The task is to find, among 12 crystals of space group Cm that contain sulfur, one with a minimum direct gap of 0.460 eV, within 0.030 eV. Candidates are calculated one by one with PBE in GPAW. Below are the candidates with their volume per atom, taken from earlier calculations.

```
candidate,volume per atom (Å³)
Ge5Te4S,26.56
CuAg2TeS3Cl,23.93
Ge2TeS,24.55
Ge2Sb2S5,24.98
Zn4SeS3,20.93
Zn3Te2S,26.00
Pt2Sn2SeS7,23.33
Hf2Pt2SeS7,21.96
SnPb2SeS2,27.39
Si2Sn2SO7,13.47
GeSnS2,23.18
ZnCdHg2S4,24.87
```

Among crystals of space group Cm that contain sulfur, those with a larger volume per atom mostly have a smaller minimum direct gap. We use this trend to choose the next candidate. Ge2TeS is calculated first and gives 0.699 eV. The result is above the target, so we pick a crystal with a larger volume per atom. This is Ge5Te4S, with 26.56 Å³. It yields 0.656 eV. Too high. Next comes SnPb2SeS2, whose volume per atom is larger at 27.39 Å³. Its result is 0.432 eV. Its result lies within the tolerance of the target value, 0.460 eV. This crystal is the one sought.